Finding the strain along [100] under uniaxial stress that sets the volume per atom of Ga2O3 (C2/m)

The question is at which strain along [100] under uniaxial stress the volume per atom of Ga2O3 (C2/m) reaches 11.30 Å³, within 0.01 Å³. Calculations with GFN1-xTB in tblite 0.8.0 answer it. Runs are available only at 0, +1.5, +3 and +4.5 %.

The first run, at 0 %, gives 11.18 Å³. So far the result is too low. Because stretching a crystal usually gives it more volume, the search moved to +1.5 %. That run gave 11.24 Å³.

From a straight line through the last two runs, the target lies at about +3.0 %. At +3 %, the nearest setting, the result is 11.30 Å³. No further runs are needed. The tolerance is met.